Thickness of a film with (10-10) faces as a route to a target minimum direct gap in InN (wurtzite)

This search looks for the thickness of a film with (10-10) faces at which the minimum direct gap of InN (wurtzite) equals 0.889 eV, to within 0.020 eV. All runs are done with HSE06 in VASP. The crystal structures were relaxed beforehand with r2SCAN. Runs can only be done at 6.1, 9.2, 12.3 and 15.3 Å.

A first run at 15.3 Å gives 0.820 eV. An end setting was tried first, and the value it gave lies below the target. The remaining candidates are therefore all on one side. 9.2 Å is next and yields 0.996 eV. The target lies between the results at 9.2 Å and 15.3 Å, so the next run is at 12.3 Å, between them. It gives 0.876 eV. This is within the tolerance. The search is complete.